We require the biaxial strain in the (001) plane that brings the mean nearest-neighbour distance of NbFePb2O6 (P4/mmm) to 2.1538 Å (tolerance 0.0010 Å). Runs were made with the chgnet package at the CHGNet 0.3.0 level. The settings that can be calculated are -2.4, -1.2, 0, +1.2 and +2.4 %. Values in between cannot be run.

The initial run was made at +2.4 % and gave 2.1579 Å. Because stretching a crystal usually moves its atoms apart, a value that is too high points towards +1.2 %. That setting is run next and yields 2.1544 Å. The result is within tolerance of the target of 2.1538 Å, and the search closes here.